Here is the search for a density of 15.01 g/cm³, within 0.30 g/cm³, among 10 crystals that contain tungsten. The density was calculated for one candidate at a time, with r2SCAN in the unnamed code. For guidance, the table below gives the known mean atomic mass of each candidate.

```json
[
  {"candidate": "Ba2ZnWO6", "structure": "Fm-3m", "mean atomic mass (u)": 62},
  {"candidate": "TiAlW", "structure": "P-6m2", "mean atomic mass (u)": 86},
  {"candidate": "TiAlIrW", "structure": "F-43m", "mean atomic mass (u)": 113},
  {"candidate": "WMoSi4", "structure": "Cmmm", "mean atomic mass (u)": 65},
  {"candidate": "AlWSe4", "structure": "Cmmm", "mean atomic mass (u)": 88},
  {"candidate": "Nb2WCN2", "structure": "P3m1", "mean atomic mass (u)": 68},
  {"candidate": "W6MoN7", "structure": "P-6m2", "mean atomic mass (u)": 93},
  {"candidate": "VW2", "structure": "I4/mmm", "mean atomic mass (u)": 140},
  {"candidate": "WMoSiGe3", "structure": "Amm2", "mean atomic mass (u)": 88},
  {"candidate": "TaW2CN2", "structure": "Cm", "mean atomic mass (u)": 98}
]
```

I chose candidates with one trend in mind: in earlier results for crystals that contain tungsten, those with a higher mean atomic mass tend to have a higher density.

I started with Nb2WCN2, which came out at 10.55 g/cm³.

Too low, so I moved to a crystal with a higher mean atomic mass, namely TaW2CN2 (98 u), which gave 15.60 g/cm³.

A linear estimate based on the last two runs points to a mean atomic mass of about 94 u, so I took W6MoN7, whose mean atomic mass of 93 u is the nearest remaining. It gave 15.11 g/cm³.

This crystal fits the target, so no further candidates needed checking.